Search among crystals that contain sulfur for a set minimum direct gap

Target: a minimum direct gap of 2.357 eV, within 0.070 eV, for one of 13 crystals that contain sulfur. Calculations are done one at a time with LDA in FLEUR. Structures used here were first relaxed at the HSE06+D3 level.

Already available for all candidates is the mean atomic mass:

```
candidate    structure  mean atomic mass (u)
La2Te2S           R-3m                113.02
P2Te2S            R-3m                 69.84
GaS           P6_3/mmc                 50.89
SnS2         CdI2 type                 60.94
AlS           P6_3/mmc                 29.52
InS               R-3m                 73.44
HgS             P3_221                116.33
SiS2         CdI2 type                 30.74
Mg2Sc2Te2S3      P-3m1                 54.43
Bi2Te2S           R-3m                141.04
MoS2          P6_3/mmc                 53.36
Mo2SeS3             Pm                 61.18
CS2             rutile                 25.38
```

Choice of candidate uses a trend from earlier results: among crystals that contain sulfur, those with a higher mean atomic mass mostly have a smaller minimum direct gap.

Run 1 is SiS2. Result: 1.854 eV. The result is below target. Next comes CS2, whose mean atomic mass is lower at 25.38 u, and it gives 2.965 eV. The result is above target. Next comes AlS, whose mean atomic mass is higher at 29.52 u, and it gives 2.316 eV. That matches. Search done after three runs.